# Finding a crystal with a required change in volume per atom among point defects in crystals that contain bismuth

Here we search 14 point defects in crystals that contain bismuth for one with a change in volume per atom of 1.904 %, accepting a deviation of 0.100 %. The calculations, made one candidate at a time, use PBE+D3(BJ) in VASP. Earlier calculations have already given the distance to the site's neighbours of every candidate. These values are collected in the following table.

| candidate | crystal structure | defect | mean distance to neighbours (Å) |
|---|---|---|---|
| BiTeI | P6_3mc | S-doped, cell of 24 atoms | 2.80 |
| BiSb3Te6 | R3m | Si-doped, cell of 30 atoms | 2.89 |
| BiSbTe2Se | R3m | 14.3% Ge | 2.99 |
| Bi2Te2Se | R-3m | 14.3% Sb, −1% biaxial strain in the (0001) plane | 3.11 |
| BiTeCl | P6_3mc | Se-doped, cell of 24 atoms | 2.95 |
| Bi3Sb3Te8Se | Cm | Sn-doped, cell of 30 atoms | 3.12 |
| BiSbSe2I2 | Pmn2_1 | As-doped, cell of 24 atoms | 2.77 |
| BiSbSe3 | Pnma | 25% Sn | 2.99 |
| Bi3TeSe2 | P-3m1 | 25% P | 2.76 |
| Bi4Te3 | R-3m | 16.7% P | 2.94 |
| Bi2Sb2Te5Se | P-1 | Pb-doped, cell of 30 atoms | 3.14 |
| Sc2BiSbTe2Se4 | P1 | P-doped, cell of 30 atoms | 2.64 |
| Bi2Sb2Te3Se3 | R3m | Zr-doped, cell of 30 atoms | 2.74 |
| Bi5SbTe5Se4 | P3m1 | 8.33% I | 3.20 |

Earlier results for point defects in crystals that contain bismuth show that those with a larger distance to the site's neighbours mostly have a larger change in volume per atom. We use this trend to guide our choice. For the first run we choose Pb-doped Bi2Sb2Te5Se, and obtain −0.689 %. Because this is too low, the next run is for Bi5SbTe5Se4 with 8.33% I, a crystal with a larger distance to the site's neighbours (3.20 Å). It yields 1.854 %. This is the crystal we were looking for, and the search ends here after two runs.